It is asked at which biaxial strain in the (001) plane the mean nearest-neighbour distance of Ti2CoNiGe2 (Pmn2_1) reaches 2.4394 Å, within 0.0010 Å. The question is answered by calculations with PET-OMat-S in UPET. The settings open to calculation are restricted to -1.2, 0, +1.2 and +2.4 %.

The starting point is 0 %, for which 2.4494 Å is found.

The value obtained so far is too high. Since stretching a crystal usually moves its atoms apart, the next run is made at -1.2 %, which gives 2.4398 Å. This value lies within the tolerance of the target, so the search is concluded after two runs.